This section seeks the biaxial strain in the (001) plane that brings the density of Ga2InSbAs2 (Imm2) to 5.664 g/cm³ within 0.010 g/cm³, using a series of PBEsol calculations in the unnamed code. The set of settings at which calculations were possible is limited to -2, -1, 0, +1 and +2 %.

The first calculation, at +1 %, gives 5.483 g/cm³. The search has so far produced a value that is too low. As stretching a crystal usually lowers its density, the next run is made at −1 %, which returns 5.597 g/cm³. On a linear estimate from the last two points, the target should be reached at roughly −2.2 %. At −2 %, the nearest setting available, the calculation gives 5.659 g/cm³. This value meets the target of 5.664 g/cm³ within the tolerance, so no further runs are required.